For Sc2Ga2InN5 (R3m), the pressure giving a mean nearest-neighbour distance of 2.185 Å within 0.001 Å is sought through PBEsol calculations in VASP 6.6.1. Runs are available at 0, 1.5, 3 and 6 GPa and at no intermediate values.

The first run, at 0 GPa, gives 2.190 Å.

Because pressure usually brings the atoms closer together, a result that is too high points to 1.5 GPa as the next setting. This run gives 2.185 Å. The result agrees with the target of 2.185 Å within the tolerance, and the search is complete.